## Determination of the share of Ge replaced by Si at which GeO2 (rutile) attains a prescribed density

Calculations with PBEsol, performed with VASP, are used to establish at which share of Ge replaced by Si the density of GeO2 (rutile) comes to 6.2 g/cm³ within 0.1 g/cm³. The settings open to calculation are restricted to 0, 25, 50, 75 and 100 %.

A first calculation is made at 75 %, giving 4.8 g/cm³. The result lies below the target, and one run does not indicate the direction of change. A second run is therefore made at 25 %, giving 5.7 g/cm³.

Although the value moved towards the target, it did not reach it. The setting is therefore taken further, to 0 %, which gives 6.1 g/cm³. At 0 %, a value of 6.1 g/cm³ is obtained, which meets the target. In all, three runs were required.